The task is to determine the strain along [1-100] under uniaxial stress that brings the transverse strain of SiO2 (P3_221) to −0.16 %, allowing a deviation of 0.03 %. Each run is a PET-OMAD-S calculation in UPET 0.3.1. Consider only -3, -1.5, +1.5 and +3 %, since runs at any other setting are not possible here.

A first calculation at −3 % gives 0.26 %. The value so far is too high. Since a crystal that is stretched in one direction usually shrinks across it, the next setting is −1.5 %. It gives 0.15 %. Drawing a straight line through the last two results puts the target near +2.7 %. The closest setting available is +3 %. It gives −0.38 %. A straight line through the last two runs reaches the target at about +1.1 %. The nearest available setting is +1.5 %, which gives −0.17 %. This lies within the tolerance, and the search ends.